We search 12 crystals of four elements for a Debye temperature of 431.16 K, within 20.00 K. Each candidate needs its own calculation. These use PBEsol in the unnamed plane-wave code. For each candidate, the volume per atom is already known from previous calculations. The table collects them.

| candidate | structure | volume per atom (Å³) |
|---|---|---|
| AlWMoC | P3m1 | 12.915 |
| Ti3TaAl2N2 | P3m1 | 13.075 |
| K2Na4MnCl8 | I4/mmm | 26.272 |
| FeCoRuGe | R-3m | 12.204 |
| AlAgSiS4 | I-4 | 21.362 |
| CdHgSeS | Pmm2 | 26.706 |
| Al4CdAs4Te | R3m | 24.695 |
| ScZnAsSe | R3m | 25.027 |
| Zr3Ti2NbN6 | C2/m | 10.829 |
| Sc3AgAs2Se2 | P-4m2 | 26.999 |
| Hf2GeSnO8 | Immm | 11.657 |
| Ba2SnPbO6 | P4/mmm | 14.848 |

Earlier results for crystals of four elements show a trend. Those with a larger volume per atom mostly have a lower Debye temperature. We use this to choose the next candidate.

We start with CdHgSeS. The result is 170.59 K. The last result is too low. We therefore try Ba2SnPbO6, whose volume per atom of 14.848 Å³ is smaller. This gives 429.89 K. This crystal meets the tolerance. The search ends after two runs.